A search for a set minimum direct gap across crystals that contain magnesium

Among 11 crystals that contain magnesium, we look for one whose minimum direct gap equals 1.909 eV within 0.200 eV. VASP calculates the minimum direct gap at the HSE03 level for one candidate at a time. A prior PBEsol relaxation fixes the structures used here.

The following table gives the mean atomic mass of every candidate.

<table>
<tr><th>candidate</th><th>structure</th><th>mean atomic mass (u)</th></tr>
<tr><td>MgTe</td><td>wurtzite</td><td>76</td></tr>
<tr><td>Mg5ZnO6</td><td>P-3m1</td><td>24</td></tr>
<tr><td>Mg2Cd3Te5</td><td>Imm2</td><td>102</td></tr>
<tr><td>Mg2Hg3Te5</td><td>Imm2</td><td>129</td></tr>
<tr><td>MgO</td><td>wurtzite</td><td>20</td></tr>
<tr><td>MgCdHF3</td><td>Cmcm</td><td>32</td></tr>
<tr><td>Mg2Zn3Te5</td><td>Imm2</td><td>88</td></tr>
<tr><td>MgH2SO5</td><td>C2/c</td><td>15</td></tr>
<tr><td>Mg2HgSeS2</td><td>P3m1</td><td>65</td></tr>
<tr><td>MgZnSe2</td><td>P-6m2</td><td>62</td></tr>
<tr><td>Mg2AsI</td><td>R3m</td><td>63</td></tr>
</table>

Earlier results for crystals that contain magnesium show that a higher mean atomic mass mostly goes with a smaller minimum direct gap. This guides the choice of the next candidate.

1. We start with Mg2Zn3Te5, which gives 2.345 eV.
2. To bring the value down, we pick a crystal with a higher mean atomic mass, Mg2Cd3Te5 at 102 u. It gives 2.020 eV.

That result matches the target within the tolerance, and this crystal is the one the search looks for.